Target: a volume per atom of 13.44 Å³ for InAlN2 (R3m), with a tolerance of 0.03 Å³. We vary the pressure and calculate each case with revPBE in GPAW. The settings we can actually compute are 0, 1.5, 3 and 6 GPa, and no others.

We start at 6 GPa and get 12.95 Å³. So far the result is too low. The physics helps here: pressure lowers the volume per atom. Following that, we run 1.5 GPa and obtain 13.32 Å³. Drawing a line through the last two points puts the target near 0.0 GPa. We take 0 GPa, the closest option, and get 13.45 Å³. That lands within the tolerance around the target 13.44 Å³, and we stop.